This search covers 11 crystals that contain cadmium and looks for a maximum zone-centre phonon frequency without LO shift of 369.29 cm⁻¹ within 7.00 cm⁻¹, using Stillinger-Weber as implemented in LAMMPS 22 Jul 2025 for one candidate after another.

Earlier calculations give the bulk modulus for each candidate, as listed below.

```
candidate     structure  bulk modulus (GPa)
Cd2Hg3Te2Se3        R3m                  47
Cd5Te4Se            R3m                  45
Cd6Te5S           P-4m2                  45
ZnCd2Hg2S5           Cm                  66
ZnCdTe2             R3m                  48
Cd6Te3SeS2           Cm                  49
CdHgS2            P-4m2                  65
Cd4TeSeS2          P3m1                  53
Cd7Se3S4            R3m                  58
Zn3Cd2Se4S          R3m                  64
Cd3TeSeS             Cm                  51
```

To pick candidates we lean on earlier results for crystals that contain cadmium: those with a higher bulk modulus mostly have a higher maximum zone-centre phonon frequency without LO shift.

1. For ZnCdTe2, the first candidate, the maximum zone-centre phonon frequency without LO shift is 265.35 cm⁻¹.
2. To bring the value up we choose a higher bulk modulus: Cd7Se3S4 has 58 GPa and gives 369.95 cm⁻¹.

That is within the tolerance, so this is the crystal we were looking for.